# Matching a target formation energy within a set of crystals that contain barium

Which of 15 crystals that contain barium has a formation energy of -2.383 eV/atom, within 0.100 eV/atom? To answer this, we run PBE calculations in the unnamed code, one candidate at a time. Earlier calculations supply the volume per atom for all candidates, and I list them here.

\begin{tabular}{lrr}
\hline
candidate & structure & volume per atom (Å³) \\
\hline
BaCaZr2O6 & Cmmm & 14.376 \\
BaSb2O6 & P-31m & 16.331 \\
BaSrPd4Sb4 & C2/m & 24.942 \\
BaHfS3 & P6\_3/mmc & 25.650 \\
Ba4SrZr5O15 & Cmmm & 14.990 \\
BaCa3Zn2N4 & Amm2 & 18.219 \\
Ba3Zr2Te7 & I4/mmm & 37.885 \\
BaCa4Si3 & P4/mmm & 30.223 \\
BaSrHfTiO6 & Pmm2 & 13.757 \\
BaCaHf2O6 & P4/mmm & 14.401 \\
BaSrO4 & P4/mmm & 15.797 \\
BaSrO4 & Pmmn & 15.683 \\
BaSrZrPbO6 & Pmm2 & 15.427 \\
BaSrHfRuO6 & F-43m & 13.595 \\
Ba2NaCu2AgO4 & P-1 & 18.896 \\
\hline
\end{tabular}

Among crystals that contain barium, a larger volume per atom mostly goes with a higher formation energy, according to earlier results. This guides which candidate I pick next.

For the first candidate, BaSb2O6, we obtain -1.862 eV/atom. With the result above the target, we turn to a smaller volume per atom. The candidate BaSrHfRuO6 has a volume per atom of 13.595 Å³ and gives -2.542 eV/atom. A linear estimate from the last two results points to a volume per atom of about 14.235 Å³. BaCaZr2O6 comes closest among those left, with 14.376 Å³, and gives -3.219 eV/atom. For BaCaZr2O6, the result departs from the target, which the rule of thumb does not predict. Other factors besides the volume per atom play a role, so we continue. To raise the result, we look for a crystal with a larger volume per atom. BaSrO4 (Pmmn), at 15.683 Å³, gives -1.872 eV/atom. Since the last value is too high, the next candidate is BaCaHf2O6, with a smaller volume per atom of 14.401 Å³. We obtain -3.245 eV/atom. Because the result is too low, we move to a larger volume per atom and choose BaSrZrPbO6 (15.427 Å³). Its result is -2.444 eV/atom. The search stops here, after six runs, because this crystal meets the target closely enough.